Search over biaxial strain in the (001) plane for AlSb (zinc blende): the minimum direct gap should come to 1.484 eV within 0.009 eV. Calculations: PBE, SIESTA. The available settings are -4.5, -3, -1.5 and 0 %, and no runs can be made at other values.

Run 1 at 0 % yields 1.317 eV. First run at an extreme setting: the value is too low. All remaining settings lie on one side of it. Next is −3 %, with a result of 1.458 eV.

Right direction, not far enough. Next at −4.5 %: 1.502 eV. No available setting is within the tolerance. Between the neighbouring settings −4.5 % and −3 % the result passes 1.484 eV, but neither value is near enough. −4.5 % is closer and gives 1.502 eV. Drawing a straight line between the two results gives about −3.9 % as the crossing point.